The aim was to identify, among 13 crystals of three elements, a crystal whose maximum zone-centre phonon frequency without LO shift equals 790 cm⁻¹ to within 20 cm⁻¹. Calculations at the SevenNet-0+D3(BJ) level were run with SevenNet for one candidate at a time.

The candidates are listed below together with their bulk modulus, taken from earlier calculations.

| candidate | structure | bulk modulus (GPa) |
|---|---|---|
| Ga4TeSe3 | P3m1 | 28.73 |
| AlAuSe2 | Pmn2_1 | 34.43 |
| Li8GeO6 | R-3 | 111.42 |
| YTaO4 | P2_1 | 159.08 |
| In5As4P | R3m | 53.61 |
| LiInO2 | P4_12_12 | 67.23 |
| InAsO4 | P3_121 | 22.34 |
| LuTaO4 | P2_1 | 177.52 |
| Ga5As4P | R3m | 67.19 |
| Bi3AsO7 | P-1 | 93.44 |
| PtSn2S6 | C2/m | 33.67 |
| SnSiO4 | F-43m | 103.86 |
| Al2AsP | R3m | 87.31 |

For crystals of three elements, it was found earlier that the maximum zone-centre phonon frequency without LO shift is mostly higher where the bulk modulus is higher. This trend is used in selecting candidates. A first calculation for Ga5As4P gave 347 cm⁻¹. A result below the target was obtained, so YTaO4 was selected, having a higher bulk modulus of 159.08 GPa. The calculation gave 780 cm⁻¹. The target of 790 cm⁻¹ is thus met within the tolerance, and the search is concluded after two runs.